Identifying a crystal with a specified maximum zone-centre phonon frequency without LO shift among crystals that contain lead

We sought the crystal among 10 crystals that contain lead whose maximum zone-centre phonon frequency without LO shift is 608.9 cm⁻¹, within 20.0 cm⁻¹. The maximum zone-centre phonon frequency without LO shift was calculated for one candidate at a time with PET-OMat-S in UPET 0.3.1.

The volume per atom of each candidate is known from earlier calculations and is listed below.

```
candidate   structure  volume per atom (Å³)
Mg10InPb        P-62m                  23.5
SiGePb2O8       P-4m2                  26.2
Sn2PbC3          P3m1                  17.2
Pb4Se3S        P4/mmm                  29.3
GaPb3           Fm-3m                  29.6
Re6GePbC2      P4/mmm                  14.3
Si5SnPbC5          Cm                  13.6
Ge3Pb           P-4m2                  28.5
Rb2SrPbBr6     P2_1/c                  40.0
Zn4PbSe5          R3m                  26.2
```

The search is guided by a trend seen in earlier results for crystals that contain lead. In these, a larger volume per atom is mostly accompanied by a lower maximum zone-centre phonon frequency without LO shift.

The first candidate was Re6GePbC2, with a maximum zone-centre phonon frequency without LO shift of 762.4 cm⁻¹.

The last result exceeded the target. We therefore moved to a larger volume per atom and calculated Sn2PbC3 (17.2 Å³), obtaining 609.9 cm⁻¹.

It is therefore the crystal that was looked for. The search required two runs.